Question: which of 8 crystals that contain gallium has a band gap of 1.0 eV, within 0.1 eV? The band gap is calculated one candidate at a time with r2SCAN+D3(BJ) in GPAW 26.7.0. Before the calculations, each structure was relaxed using PBE. Each candidate's mean atomic mass is known in advance, as follows:

```
candidate      structure  mean atomic mass (u)
BaGaAgF6            P312                  47.7
AlGaSbAs            Pmm2                  73.3
AlGaCu2S4            I-4                  44.0
GaInP2              P3m1                  61.6
Al2GaAsP2           Imm2                  43.4
AlGa3O6               Cm                  33.2
AlGaIn2Sb2As2         Pm                  90.0
AlGaIn2S6          P-6m2                  51.9
```

For crystals that contain gallium, earlier results link mean atomic mass and band gap: where the mean atomic mass is higher, the band gap is mostly smaller. This sets the order of the search. Starting with AlGaIn2Sb2As2: 0.0 eV. Below target. Next is AlGaSbAs, with a lower mean atomic mass of 73.3 u: 0.4 eV. A linear estimate puts the target at a mean atomic mass of about 48.2 u. BaGaAgF6 comes nearest with 47.7 u and yields 3.1 eV. Linear estimate: target near mean atomic mass 67.6 u. GaInP2, at 61.6 u, is closest among those left and gives 1.0 eV. This crystal meets the target within the tolerance. The search stops here.